Screening of crystals that contain nitrogen by density

Using revPBE in SIESTA, the density of 10 crystals that contain nitrogen is calculated one candidate at a time until one lies within 0.30 g/cm³ of 5.83 g/cm³.

The table below gives the known mean atomic mass of every candidate.

| candidate | structure | mean atomic mass (u) |
|---|---|---|
| BC2N | Pmm2 | 12.21 |
| NbN | wurtzite | 53.46 |
| Sc2TiAgN4 | P-6m2 | 37.71 |
| Ta2NbN3 | P-62m | 82.80 |
| ZrNF | half-Heusler | 41.41 |
| TaNb2N3 | C2/m | 68.13 |
| GaAl3N4 | P-43m | 25.84 |
| Nb2SiN | P4/mmm | 56.98 |
| InBN2 | P3m1 | 38.41 |
| GaIn3N4 | P-43m | 58.78 |

Earlier results for crystals that contain nitrogen show that those with a higher mean atomic mass mostly have a higher density. This trend guides the choice of candidates. A first calculation for NbN gives 6.62 g/cm³. This lies above the target. With its lower mean atomic mass of 38.41 u, InBN2 is calculated next and gives 5.79 g/cm³. The crystal matches the target value 5.83 g/cm³ within the tolerance, which ends the search.